Calculations with WC, carried out in GPAW 26.7.0, were used to determine the thickness of a hydrogen-capped film with (110) faces at which the ionisation energy of SiGe (zinc blende) equals 4.90 eV within 0.03 eV. All calculations start from structures previously relaxed with PBEsol. The search is restricted to the computed settings, namely 3.9, 5.9, 7.9 and 9.8 Å.

The search begins at 7.9 Å, where the result is 4.48 eV.

This is below the target. Since one run does not show which direction to take, a second run is made at 3.9 Å, giving 4.91 eV. With this result the target of 4.90 eV is met within the tolerance, and the search ends.